## Reaching a target lattice parameter c in ScGaO3 (R3c) by adjusting the pressure

The question here is at which pressure the lattice parameter c of ScGaO3 (R3c) reaches 13.407 Å, within 0.020 Å. We answer it with PBEsol calculations in CP2K 2026.2. The available settings are limited to 0, 2.5, 5, 7.5 and 10 GPa.

Starting at 0 GPa, the result is 13.766 Å. Our current value is too high, and pressure usually shortens the lattice parameters. The search therefore moves to 2.5 GPa, which gives 13.673 Å. A straight line through the last two runs reaches the target at about 9.7 GPa. The nearest setting available is 10 GPa, which gives 13.416 Å. That is within the tolerance, so the search ends here.